Biaxial strain in the (0001) plane needed for a given in-plane stress in GeO2 (P3_121)

Calculations with r2SCAN, run in the unnamed code, were used to find the biaxial strain in the (0001) plane that brings the in-plane stress of GeO2 (P3_121) to −2.58 GPa, allowing a deviation of 0.20 GPa. Calculations for this entry are available only at -3, -1.5, +1.5 and +3 %.

The search begins at +3 %, where the result is 2.04 GPa. Given that more stretching needs more tensile stress, a result that is too high calls for a move toward −1.5 %. The run there gives −1.18 GPa.

A linear estimate from the last two results puts the target near −3.5 %, so the next run is at −3 %, the closest setting available, and gives −2.48 GPa. With this the result falls inside the tolerance, so no further runs are needed.

The table that follows lists each of these runs in turn, in the order they were made.

| strain (%) | in-plane stress (GPa) |
|---|---|
| 3 | 2.04 |
| −1.5 | −1.18 |
| −3 | −2.48 |